**The share of As replaced by P at which NbAs2 (C2/m) reaches a given transverse speed of sound**

Target: a transverse speed of sound of 3.77 km/s for NbAs2 (C2/m), within 0.04 km/s. Variable: share of As replaced by P. Method: PBEsol in VASP. Runs can be made only at 0, 25, 50, 75 and 100 %. Settings in between cannot be run.

Start at 0 %. Result: 3.58 km/s.

The first run used a setting at one end of the range. Its result was too low. Only settings on one side remain. The next run uses 50 % and gives 3.97 km/s.

The last two runs define a straight line. It hits the target near 24 %. The run at 25 %, the nearest setting, gives 3.75 km/s.

The tolerance is met. The search stops here.